Searching films that contain gallium for a target work function

Which of 12 films that contain gallium has a work function of 4.32 eV, within 0.03 eV? The work function is calculated with PBE in GPAW 26.7.0, one candidate at a time. Earlier calculations give the following values of mean nearest-neighbour distance for the candidates.

```
candidate       crystal structure                     film  mean nearest-neighbour distance (Å)
CaGa2(11-20)               P6/mmm                    8.6 Å                                2.796
ZnGa8Pt(010)                 C222                    5.8 Å                                2.602
Li3Ga2(0001)                 R-3m                   13.8 Å                                2.648
Ga2BiSb(110)                I-42d                    6.7 Å                                2.711
Ga2As(010)                      –  12 Å, As at the surface                                2.585
V2Ga5(100)                 P4/mbm                    4.5 Å                                2.560
Ga3SbS4(100)               I4/mmm                   11.0 Å                                2.568
HfGaAu(11-20)               P-6m2                    6.7 Å                                2.738
GaCo2Sn(110)               P4/mmm                    4.3 Å                                2.552
GaAlAs2(110)               P4/mmm                   10.7 Å                                2.591
Li3GaIn(11-20)                R3m                    9.2 Å                                2.733
NaLaGa8(010)                 C2/m                    6.6 Å                                2.771
```

The choice is guided by a trend seen earlier for films that contain gallium. Those with a larger mean nearest-neighbour distance mostly show a smaller work function.

The search begins with NaLaGa8(010), whose work function is 3.93 eV. The result is too low. We move to a crystal with a smaller mean nearest-neighbour distance, Li3Ga2(0001) (2.648 Å), which gives 4.23 eV. Through the last two results a straight line suggests a mean nearest-neighbour distance near 2.611 Å. ZnGa8Pt(010), at 2.602 Å, is the nearest of the remaining candidates and gives 4.01 eV. The calculation for ZnGa8Pt(010) moved away from the target. The mean nearest-neighbour distance does not decide everything, and the search continues from here. Since the value lies below the target, we take GaCo2Sn(110), whose mean nearest-neighbour distance is smaller at 2.552 Å. Its result is 4.51 eV. From the last two results, a straight line meets the target at a mean nearest-neighbour distance of roughly 2.571 Å. Among those left, Ga3SbS4(100) is nearest with 2.568 Å, and its result is 4.19 eV. A straight line through the last two results puts the target at a mean nearest-neighbour distance of about 2.562 Å. Of the crystals left, V2Ga5(100) comes nearest, at 2.560 Å, and gives 4.32 eV. That matches the target 4.32 eV within the tolerance, and the search ends after six runs.